The aim was to identify, among 12 films with (110) faces, a crystal whose surface energy is 0.427 J/m² to within 0.060 J/m², with each candidate calculated in turn by SevenNet-0+D3(BJ) in SevenNet.

From earlier calculations, the mean nearest-neighbour distance is available for all candidates. These values are listed below.

\begin{tabular}{lrrr}
\hline
candidate & crystal structure & film & mean nearest-neighbour distance (Å) \\
\hline
SiGeO4(110) & C222\_1 & 5.0 Å & 1.67 \\
ZnO(110) & zinc blende & 8.1 Å & 1.94 \\
InP(110) & zinc blende & 8.4 Å & 2.52 \\
AlAs(110) & zinc blende & 12.2 Å & 2.44 \\
Ba2YNbO6(110) & Fm-3m & 5.9 Å & 2.13 \\
ScNiSb(110) & half-Heusler & 4.3 Å & 2.49 \\
InAlN2(110) & I-42d & 5.0 Å & 1.89 \\
LiCl(110) & rock salt & 9.1 Å & 2.44 \\
CdSe(110) & zinc blende & 12.9 Å & 2.62 \\
Sc3Al2N5(110) & C2/m & 11.6 Å & 2.01 \\
SiO2(110) & rutile & 14.7 Å & 1.75 \\
CsF(110) & rock salt & 12.6 Å & 2.90 \\
\hline
\end{tabular}

Among films with (110) faces, a larger mean nearest-neighbour distance has mostly gone with a lower surface energy in earlier results, and the choice of candidates is guided by this.

The search starts with Ba2YNbO6(110), which yields a surface energy of 1.359 J/m². As the result is too high, CdSe(110) was taken next because of its larger mean nearest-neighbour distance, 2.62 Å, and it gives 0.453 J/m². As this value agrees with 0.427 J/m² within the tolerance, this is the crystal sought, and the search ends here.